This memo tracks a search through 9 films that contain nitrogen for a work function of 2.905 eV, within 0.080 eV. Each candidate is run separately with PBE in SIESTA 5.4.2.

Earlier calculations give the following mean nearest-neighbour distance for each candidate.

```
candidate,crystal structure,film,mean nearest-neighbour distance (Å)
MoN(11-20),WC type,7.1 Å,2.127
ZrHfN2(110),P4/mmm,6.9 Å,2.225
WN(10-10),wurtzite,10.0 Å,2.001
Zr2TiN3(001),I4/mmm,20.3 Å,2.186
ZrN(10-10),NiAs type,5.5 Å,2.210
Ti4C3N(11-20),R-3m,6.1 Å,2.012
HfTiN2(010),Pmmn,4.4 Å,2.148
HfTi3N4(010),C2/m,4.6 Å,2.061
TaN(11-20),WC type,4.4 Å,2.123
```

For films that contain nitrogen, earlier results point to a trend: as the mean nearest-neighbour distance goes up, the work function mostly goes down. So a larger mean nearest-neighbour distance suggests a smaller work function, and we pick accordingly.

1. First up is HfTiN2(010), with a work function of 2.057 eV.
2. Below target, so on to HfTi3N4(010), where the mean nearest-neighbour distance is smaller (2.061 Å). It gives 2.947 eV.

So this is the one, and the search ends here.